Screening crystals that contain silicon for a target longitudinal speed of sound

The task was to identify which of 14 crystals that contain silicon has a longitudinal speed of sound of 3.8 km/s within 0.2 km/s. The longitudinal speed of sound was computed successively for individual candidates with PBE in the unnamed plane-wave code.

Earlier calculations provide the mean nearest-neighbour distance for all candidates, as summarised below.

| candidate | structure | mean nearest-neighbour distance (Å) |
|---|---|---|
| ZrPtSi | half-Heusler | 2.65 |
| V2SiC | P4/mmm | 2.27 |
| Mg6Si2B | P-62m | 2.64 |
| Si10GeC | Cm | 2.18 |
| ScGaSi2O7 | C2 | 1.71 |
| NbVSi2 | Pmmm | 2.55 |
| Pt2SiGe | P4/mmm | 2.72 |
| Si4GeSnN8 | Pm | 1.77 |
| Si5GeC4 | I-4 | 1.96 |
| MgAu2SiS4 | Pmn2_1 | 2.24 |
| Na4SiGeO6 | Cm | 1.90 |
| HfTiSi2Ge2 | F222 | 2.64 |
| Y2SiGeO7 | Cm | 1.80 |
| Pt4SiGe | Cmmm | 2.51 |

Earlier results for crystals that contain silicon show that those with a larger mean nearest-neighbour distance mostly have a lower longitudinal speed of sound. This trend was used to guide the choice among the candidates.

The first candidate, Si4GeSnN8, gives a longitudinal speed of sound of 8.6 km/s. With the value above the target, the search moved to Mg6Si2B, a crystal with a larger mean nearest-neighbour distance (2.64 Å), which gives 7.3 km/s. Since the result is too high, Pt2SiGe, whose mean nearest-neighbour distance is larger at 2.72 Å, was calculated next, giving 3.7 km/s. The result lies within the tolerance, and this crystal is therefore the one sought.